### Selection of a crystal by density from crystals that contain oxygen

The question is which of 12 crystals that contain oxygen has a density of 8.49 g/cm³, within 0.20 g/cm³. The density is calculated with PBEsol+D4 in GPAW 26.7.0, one candidate at a time.

The table below gives the known mean atomic mass of every candidate.

```
candidate	mean atomic mass (u)
CuO (Cccm)	40
PbZrO3 (cubic perovskite)	69
KAlO3 (cubic perovskite)	23
SiO2 (R32)	20
CuO (WC type)	40
TiO (Pm-3m)	32
PbZrO3 (Amm2)	69
PbO (P4/nmm)	112
BaPbO3 (cubic perovskite)	79
NiO (rock salt)	37
ZrO2 (fluorite)	41
FeO (rock salt)	36
```

Earlier results for crystals that contain oxygen show that those with a higher mean atomic mass mostly have a higher density, and this trend guided the choice. The initial candidate, TiO, has a calculated density of 4.86 g/cm³. The result lies below the target, and the search moves to a higher mean atomic mass. For BaPbO3 (79 u) the calculation yields 8.42 g/cm³. This crystal is therefore the one that was sought, and the search ended there.